The biaxial strain in the (11-20) plane is varied until the mean nearest-neighbour distance of NiAs (NiAs type) equals 2.4444 Å to within 0.0006 Å. Each run is a calculation with PET-OMat-S in UPET 0.3.1. Runs can be carried out at -1, 0, +1 and +2 % only.

The search begins at 0 %, where the result is 2.4430 Å. With the value too low, the relation that stretching a crystal usually moves its atoms apart determines the side on which to continue. The run at +2 % returns 2.4490 Å. As the values at 0 % and +2 % lie on either side of the target, +1 % is taken as the next setting, with the result 2.4459 Å. The target of 2.4444 Å lies between the results for 0 % and +1 %, which are neighbouring settings, but neither result is within the tolerance. The closer of the two is 0 %, with 2.4430 Å. Linear interpolation between the two results places the target at about +0.5 %.